Among 11 crystals that contain lead, we search for one with a band gap of 1.85 eV within 0.08 eV, calculating each candidate separately with PBE+D3 in CP2K.

The formation energy of each candidate is known from earlier calculations and is listed in the table below.

| candidate | structure | formation energy (eV/atom) |
|---|---|---|
| HgPbSe2 | R3m | -0.195 |
| Al2GePbI2 | P3m1 | -0.244 |
| Cs2Pb2I3Br2Cl | Fmmm | -1.488 |
| Cs2BaPbI6 | P4/mmm | -1.654 |
| PbO | Pbcm | -1.100 |
| SiPb3 | P3m1 | 0.419 |
| CaCu2PbSe4 | I-4 | -0.551 |
| Ca4SnPbO8 | P2/m | -2.313 |
| SrSn2PbO6 | I-42m | -1.740 |
| CsPbCl3 | cubic perovskite | -1.724 |
| CaSn2PbO6 | I-42m | -1.731 |

For crystals that contain lead, a higher formation energy mostly goes with a smaller band gap, as earlier results show. We use this to choose.

For Cs2BaPbI6, the first candidate, the result is 1.74 eV. As the value falls short of the target, the next candidate should have a lower formation energy. This is SrSn2PbO6, at -1.740 eV/atom, which gives 1.06 eV. Against the rule of thumb, the result for SrSn2PbO6 moved away from the target, so formation energy is not all that counts. The search continues. To bring the value up, the next candidate has a lower formation energy: Ca4SnPbO8 (-2.313 eV/atom). It returns 1.88 eV. Since this crystal meets the target, the search is complete after three runs.